Search over share of Cr replaced by W for a set linear thermal expansion coefficient at 300 K of Cr (bcc)

The linear thermal expansion coefficient at 300 K of Cr (bcc) should come to 6.20 ×10⁻⁶/K (tolerance 0.20 ×10⁻⁶/K). The share of Cr replaced by W is varied, and each setting is calculated with PET-OMAD-S in UPET. The available settings are 0, 25, 50, 75 and 100 %, and no others can be run.

The first setting tried is 0 %, which gives 8.59 ×10⁻⁶/K. First run used the outermost setting, and the value was too high. That leaves settings on one side only. Next: 25 %, which gives 6.81 ×10⁻⁶/K. Moving further in the same direction, to 50 %, gives 6.25 ×10⁻⁶/K. Target reached, and the search ends after three runs.